The question is which share of Hg replaced by Zn brings the lattice parameter c of Hg3Te2S (P3m1) to 11.06 Å, within 0.04 Å. Runs with PBE in GPAW 26.7.0 are used to find it. The available runs cover the settings 0, 11.1, 44.4, 77.8 and 100 %. No other setting can be run.

The initial setting is 100 %. It gives 10.26 Å. The first run was made at an extreme setting. Its result was too low. This left only the settings on one side as candidates. The next choice was 77.8 %, which gave 10.44 Å. A linear estimate from the last two results points to about 1 %. The run at 0 %, the closest available setting, gives 11.16 Å. The last two runs suggest, by a linear estimate, a setting of about 11 %. The closest available one is 11.1 %. It gives 11.06 Å. The target was 11.06 Å, and this result lies within the tolerance. The search therefore ends.

The table that follows records each run in the sequence in which it was performed.

| share replaced (%) | c (Å) |
|---|---|
| 100 | 10.26 |
| 77.8 | 10.44 |
| 0 | 11.16 |
| 11.1 | 11.06 |